### Finding the biaxial strain in the (001) plane that gives CoPt7 (Fm-3m) its wanted volume per atom

This search targets a volume per atom of 14.267 Å³, within 0.020 Å³, for CoPt7 (Fm-3m). The variable is the biaxial strain in the (001) plane, and LDA calculations in the unnamed plane-wave code supply each value. We restrict the runs to -2, -1, 0, +1 and +2 %, and no intermediate settings are computed.

At 0 %, the first calculation yields 14.308 Å³.

The search now has a value that is too high. Because stretching a crystal usually gives it more volume, it turns to -2 %, and this run produces 14.075 Å³.

The results at -2 % and 0 % fall on either side of the target. A run at -1 %, in between, gives 14.194 Å³.

The target of 14.267 Å³ falls between the results for -1 % and 0 %, and no setting lies between these two. Neither result is within the tolerance. The best available choice is 0 %, with 14.308 Å³, while a straight line between the two results reaches the target at about -0.4 %.